Among 13 films with (100) faces that contain arsenic, the search is for a crystal with an ionisation energy of 5.383 eV, within 0.080 eV, and the candidates are taken one by one and calculated with PBEsol using Quantum ESPRESSO 7.5. Earlier calculations have already provided the mean nearest-neighbour distance for every candidate, and these values are collected below.

\begin{tabular}{lrrr}
\hline
candidate & crystal structure & film & mean nearest-neighbour distance (Å) \\
\hline
Al2BSbAs2(100) & Imm2 & 5.8 Å & 2.23 \\
Ga3As2P(100) & Imm2 & 5.9 Å & 2.38 \\
Ga3Sb2As(100) & I-4m2 & 4.2 Å & 2.51 \\
BaCa2As2(100) & Cmc2\_1 & 6.9 Å & 2.93 \\
Ga2In3SbAs4(100) & Imm2 & 4.2 Å & 2.51 \\
GaIn2As3(100) & I-4m2 & 4.2 Å & 2.51 \\
Al2GaAsP2(100) & Imm2 & 11.7 Å & 2.36 \\
Al3AsP2(100) & – & 8 Å, As at the surface & 2.35 \\
AlIn2As3(100) & I-4m2 & 4.2 Å & 2.51 \\
Ga5As3P2(100) & Imm2 & 7.9 Å & 2.37 \\
AlInAs2(100) & Pmn2\_1 & 4.2 Å & 2.46 \\
Ca4SbAsO(100) & I4mm & 9.1 Å & 2.54 \\
Ga2InAs2P(100) & I-4m2 & 6.1 Å & 2.45 \\
\hline
\end{tabular}

Among films with (100) faces that contain arsenic, a larger mean nearest-neighbour distance has mostly gone together with a lower ionisation energy in earlier results, which provides a guide for the search.

For the first candidate, Ga2InAs2P(100), the result is 4.901 eV. Since this is too low, a crystal with a smaller mean nearest-neighbour distance is taken next: Al2GaAsP2(100), with a mean nearest-neighbour distance of 2.36 Å, which gives 5.452 eV. It follows that this is the crystal being looked for, found after two runs.